Our candidates are 10 crystals that contain sodium. The goal is an effective electron mass of 0.18 mₑ, within 0.01 mₑ. Each calculation uses PBE+D3(BJ) in CP2K 2026.2 and covers one crystal.

From earlier calculations, each candidate has a known band gap. The table collects them.

| candidate | structure | band gap (eV) |
|---|---|---|
| Na4SrSe2F2 | P4/mmm | 1.3 |
| Na3SbO4 | I-43m | 2.1 |
| NaBCl4 | Cmcm | 5.4 |
| KNa2SbBr6 | P4/m | 0.6 |
| Cs2NaAlCl6 | Fm-3m | 3.9 |
| NaLaSO | P4/nmm | 3.2 |
| Na2LiF3 | Immm | 6.7 |
| Na2Te | antifluorite | 2.2 |
| NaBr | rock salt | 4.2 |
| NaSbTe2 | R-3m | 0.7 |

To choose, we use what earlier results show for crystals that contain sodium. Those with a larger band gap mostly have a larger effective electron mass as well.

1. We begin with Na4SrSe2F2 and get 0.42 mₑ.
2. The result is too high. We move to a smaller band gap and take KNa2SbBr6 (0.6 eV). It gives 0.18 mₑ.

That is close enough to 0.18 mₑ. This crystal is the one we wanted.